The aim is to find the thickness of a film with (100) faces at which WO3 (P4/ncc) has a mean nearest-neighbour distance of 1.7928 Å (tolerance 0.0020 Å). Calculations were run with PBEsol in Quantum ESPRESSO 7.5. The available settings are limited to 5.3, 7.9, 10.5 and 13.2 Å.

At 7.9 Å, the starting point, the result is 1.7702 Å.

The result is under the target, but one run alone gives no direction. At 13.2 Å, the value is 1.7929 Å. The result falls within the tolerance, which completes the search.